We search for the pressure that gives InCuH2O2 (P-4m2) a volume per atom of 10.74 Å³ within 0.05 Å³. The volume per atom is calculated with PET-MAD-S 1.6 in UPET 0.3.1. Only the settings 0, 2, 4, 6 and 8 GPa are available for calculation.

The search starts at 0 GPa, which gives 11.00 Å³. The search has so far given a value that is too high. We used the fact that pressure lowers the volume per atom to choose the next setting. That setting is 4 GPa. The result is 10.45 Å³.

From a straight line through the last two results, the target lies at about 1.9 GPa. The next run is at 2 GPa and gives 10.71 Å³. The deviation from 10.74 Å³ is within the tolerance. In total, the search took three runs.